Which of 8 crystals of space group Cm has a band gap of 0.54 eV, to within 0.05 eV? To answer this, the band gap is calculated with PBEsol in GPAW 26.7.0 for one candidate at a time.

Earlier calculations provide the formation energy for every candidate, as given in the following table.

```
candidate,formation energy (eV/atom)
Sc3SbTe5Se,-0.9515
Y2SiGeO7,-2.9633
Ni7PdSi8,-0.5699
Hf2Pt2SeS7,-0.9049
Li2GeSe3,-0.6428
Fe3Ag3Se4,0.0871
Zn2GeO3,-1.2694
Si11Sn,0.0572
```

For crystals of space group Cm, earlier results suggest that a higher formation energy usually accompanies a smaller band gap, and the candidates are chosen with this in mind.

The first candidate is Hf2Pt2SeS7, for which the band gap comes out as 0.45 eV.

The result lies below the target. A candidate with a lower formation energy is therefore selected, namely Sc3SbTe5Se, at −0.9515 eV/atom, and its calculation yields 0.52 eV.

Sc3SbTe5Se, at 0.52 eV, satisfies the target of 0.54 eV, so no further candidates need be calculated.